Among 11 crystals that contain lithium, a crystal with an effective hole mass of 2.60 mₑ, within 0.10 mₑ, was sought. Candidates were calculated one after another with GLLB-SC in GPAW. Relaxation of the crystal structures had been carried out beforehand with PBE. For each candidate, the band gap from earlier calculations is collected in the table below.

<table>
<tr><th>candidate</th><th>structure</th><th>band gap (eV)</th></tr>
<tr><td>Li2TaAsO6</td><td>R3</td><td>4.8</td></tr>
<tr><td>LiC</td><td>Immm</td><td>5.9</td></tr>
<tr><td>Li2MgSi2O6</td><td>R-3</td><td>6.8</td></tr>
<tr><td>Li2CuTeS3I</td><td>Cm</td><td>2.2</td></tr>
<tr><td>LiCuO</td><td>I4/mmm</td><td>2.8</td></tr>
<tr><td>LiTaO3</td><td>R-3</td><td>7.1</td></tr>
<tr><td>KLiTa2O6</td><td>R3</td><td>5.0</td></tr>
<tr><td>Li3TaTe4O12</td><td>P1</td><td>4.9</td></tr>
<tr><td>Li3Bi</td><td>P6_3/mmc</td><td>1.2</td></tr>
<tr><td>Li3Sb</td><td>Fm-3m</td><td>1.7</td></tr>
<tr><td>LiNbO3</td><td>R-3</td><td>6.5</td></tr>
</table>

Among crystals that contain lithium, earlier results had shown that a larger band gap was mostly accompanied by a larger effective hole mass. I used this to choose the next candidate.

The search began with KLiTa2O6, which gave 1.88 mₑ. The result was too low. A candidate with a larger band gap was therefore chosen, LiC at 5.9 eV, and it gave 2.57 mₑ. This crystal therefore matched the target of 2.60 mₑ, and the search was complete after two runs.